Screening films that contain gallium for a target minimum direct gap

In this exercise, we search 8 films that contain gallium for one with a minimum direct gap of 1.52 eV, to within 0.05 eV. Each candidate is calculated separately with r2SCAN in the unnamed plane-wave code.

The table below lists the mean nearest-neighbour distance for each candidate, taken from earlier calculations.

```
candidate        crystal structure                     film  mean nearest-neighbour distance (Å)
AlGaBAs3(11-20)               P3m1                    5.8 Å                               2.2047
Y2ScGaN4(11-20)                R3m                    8.2 Å                               2.1354
GaAlSb2(110)                 I-42d                    8.7 Å                               2.6483
AlGaInAs3(010)                   –  10 Å, As at the surface                               2.4881
GaCdSbSe(11-20)                R3m                   10.8 Å                               2.5400
Li3Al2GaO6(010)               C2/m                    8.5 Å                               1.8814
Al4GaSb5(100)                 Imm2                    6.5 Å                               2.6567
Ga2O3(001)                    C2/m                   22.6 Å                               1.8507
```

Earlier results for films that contain gallium show that those with a larger mean nearest-neighbour distance mostly have a smaller minimum direct gap. We use this to guide the choice. Our first run is for AlGaBAs3(11-20), which gives 0.53 eV. We need a higher result, which points to a smaller mean nearest-neighbour distance. Li3Al2GaO6(010), with 1.8814 Å, gives 4.11 eV. Fitting a straight line through the last two results, the target lies near a mean nearest-neighbour distance of 2.1153 Å. So we try Y2ScGaN4(11-20), with a mean nearest-neighbour distance of 2.1354 Å, and obtain 1.09 eV. This is where the search stops without a match. Going by the results so far and the rule we used to pick candidates, the crystal we want should have a mean nearest-neighbour distance between 1.8814 Å and 2.1354 Å. None of the untried candidates falls in that window. The closest we got was Y2ScGaN4(11-20), with 1.09 eV.